Finding a target elastic constant C12 among crystals that contain cobalt

We look for a crystal with an elastic constant C12 of 127.30 GPa, within 2.00 GPa. There are 9 crystals that contain cobalt to choose from. Each candidate is calculated on its own, with PET-OMat-S in UPET. Earlier calculations give the volume per atom of each candidate. The table lists them.

```
candidate            volume per atom (Å³)
Co6Ni5Rh (P3m1)                      11.2
Mn3Zn2Co6Sb (P-3m1)                  12.1
Co4N (Pm-3m)                         10.3
Co4Mo4SiGe3 (P-43m)                  14.8
Co4Ni3Cu (P-4m2)                     10.9
CoNiTe2 (R-3m)                       18.5
VCo2N3 (P-3m1)                        8.3
Mn7Co (Im-3m)                        11.4
Co4NiSi10 (I4/m)                     12.8
```

We use a trend from earlier results. In crystals that contain cobalt, a larger volume per atom usually comes with a lower elastic constant C12. For Co6Ni5Rh, the first candidate, the elastic constant C12 is 136.42 GPa. The result is too high, so we go to a larger volume per atom. The next candidate is Mn7Co (volume per atom 11.4 Å³). We get 128.51 GPa. This value is close enough to 127.30 GPa. We have found our crystal.